Problem: at which biaxial strain in the (001) plane does the volume per atom of K2PdCl4 (P4/mmm) reach 28.392 Å³, within 0.060 Å³? I answer this with PBEsol calculations in VASP 6.6.1. Only the following settings can be computed: -0.75, 0, +0.75 and +1.5 %.

At -0.75 % I obtain 28.241 Å³. With the value too low, I use the fact that stretching a crystal usually gives it more volume and pick +0.75 % next. This gives 28.819 Å³. I choose 0 %, which lies between -0.75 % and +0.75 %, because the target lies between their results. This gives 28.528 Å³. No setting meets the tolerance. -0.75 % and 0 % are neighbours and bracket the target of 28.392 Å³, yet both miss it. I take 0 % as the closest, with 28.528 Å³, and note that linear interpolation puts the target at about -0.36 %.